Targeting a specified volume per atom in Si7Ge (R-3m) through control of biaxial strain in the (0001) plane

The question addressed is which biaxial strain in the (0001) plane brings the volume per atom of Si7Ge (R-3m) to 22.459 Å³, within 0.040 Å³. Answers are obtained from HSE06 calculations carried out in VASP. Calculations are available only at the following settings: 0, +0.8, +1.6 and +2.4 %.

The search begins at +0.8 %, where the result is 21.908 Å³. The result up to this point is too low. Given that stretching a crystal usually gives it more volume, the setting +2.4 % is examined next. It gives 22.431 Å³. The target of 22.459 Å³ is thereby met within the tolerance, and the search stops here.